Thickness of a film with (110) faces and the ionisation energy of InSb (zinc blende)

Calculations with HSE03 in VASP were used to find at which thickness of a film with (110) faces the ionisation energy of InSb (zinc blende) came to 4.87 eV, within 0.01 eV. The structures used here had first been relaxed with r2SCAN. The settings open to the runs were limited to 4.6, 6.9, 9.2 and 11.5 Å.

A first run was made at 11.5 Å, giving 4.80 eV.

Starting from an extreme setting gave a value that was too low. With every remaining setting on one side, 9.2 Å was tried next, and the result was 4.84 eV.

Continuing the same way, the next run was made at 6.9 Å, giving 4.87 eV.

This met the target within the tolerance. In all, three runs were made.